I now ask what biaxial strain in the (0001) plane brings the density of states near the Fermi level of CoRh (R-3m) to 1.528 states/eV per atom, allowing a tolerance of 0.006 states/eV per atom. To find out, I carried out a series of PBE calculations in VASP. Calculations are available only at the following settings: -3, -1.5, 0, +1.5 and +3 %.

The first run, at −3 %, gives 1.449 states/eV per atom.

I began at one end of the range of settings, and the result there was too low. All remaining candidates lie on the opposite side, so the second run uses −1.5 %. It gives 1.465 states/eV per atom.

From the last two runs, a linear estimate puts the target at roughly +4.4 %. At +3 %, the nearest available setting, the result is 1.542 states/eV per atom.

On a linear estimate from the last two runs, the target lies at about +2.2 %. The next run was therefore at +1.5 %, which is as close as the settings allow, and it gives 1.512 states/eV per atom.

No setting meets the tolerance. The target of 1.528 states/eV per atom lies between the results for +1.5 % and +3 %, two neighbouring settings, but neither comes close enough. The nearer of the two is +3 %, with 1.542 states/eV per atom, and a straight line between the two results reaches the target at about +2.3 %.

The following table gathers the runs described above in the order in which they were made.

```
strain (%)  DOS within 0.2 eV of the Fermi level (states/eV per atom)
−3                                                              1.449
−1.5                                                            1.465
3                                                               1.542
1.5                                                             1.512
```